Question: which thickness of a film with (100) faces brings the work function of YIr2Si2 (I4/mmm) to 4.61 eV, within 0.01 eV? We use LDA calculations in the unnamed plane-wave code to find out. The available settings are 6, 8, 10 and 12 Å. No other values can be used.

The search starts at 10 Å, with a result of 4.65 eV. This is too high. One run does not show which way to go. So we make a second run at 8 Å. It gives 4.66 eV.

The last step went the wrong way. So we try 12 Å, on the other side. This gives 4.61 eV. The result is within the tolerance. The search is done.